### Finding the biaxial strain in the (001) plane that gives Ga2PN (P4/mmm) a target density

At which biaxial strain in the (001) plane does the density of Ga2PN (P4/mmm) reach 5.814 g/cm³, within 0.020 g/cm³? We answer this with OFR2 calculations in VASP 6.6.1. We can only run the calculation at the following settings: -2.4, -1.2, 0, +1.2 and +2.4 %.

We start at 0 % and obtain 5.778 g/cm³.

The current value is too low, and since stretching a crystal usually lowers its density, we choose -1.2 % for the next run. It yields 5.880 g/cm³.

The target of 5.814 g/cm³ falls between the results for -1.2 % and 0 %, but both miss it by more than the tolerance. Of the two, 0 % is closer, giving 5.778 g/cm³. Interpolating linearly between them, we would reach 5.814 g/cm³ at about -0.4 %.